**Matching a required minimum direct gap within crystals that contain bismuth**

The task is to identify which of 11 crystals that contain bismuth reaches a minimum direct gap of 2.3 eV within 0.1 eV. Calculations with MS2 in VASP 6.6.1 treat one candidate at a time. The geometries had been optimized with r2SCAN prior to the calculations reported here.

The table below lists each candidate together with its mean atomic mass, which is known beforehand.

\begin{tabular}{lrr}
\hline
candidate & structure & mean atomic mass (u) \\
\hline
Ga2BiSe4 & P4/nnc & 94.90 \\
NbBiO4 & Cmc2\_1 & 60.98 \\
KHf2BiO6 & P4/mmm & 70.11 \\
Ge2Bi2Te4S & Cm & 122.85 \\
BiPO4 & Cmcm & 50.66 \\
Bi4TeSeO4 & Cmmm & 110.65 \\
KSn2BiO6 & P4/mmm & 58.15 \\
Cs2RbBiF6 & Fm-3m & 67.43 \\
Al2BiSe4 & P4/nnc & 82.69 \\
AlBiO3 & R3c & 56.79 \\
BiSbO3 & R-3 & 75.75 \\
\hline
\end{tabular}

Within crystals that contain bismuth, earlier results link a higher mean atomic mass to a smaller value of minimum direct gap in most cases. The candidates are chosen accordingly.

The calculation for Bi4TeSeO4, taken first, yields 1.0 eV. This result is too low, so the next candidate has a lower mean atomic mass: Al2BiSe4, with 82.69 u. It gives 2.6 eV. A straight line through the last two results places the target at a mean atomic mass of about 87.93 u. Of the remaining candidates, Ga2BiSe4 comes closest with 94.90 u, and it gives 2.3 eV. This crystal matches the target 2.3 eV, so the search stops here after three runs.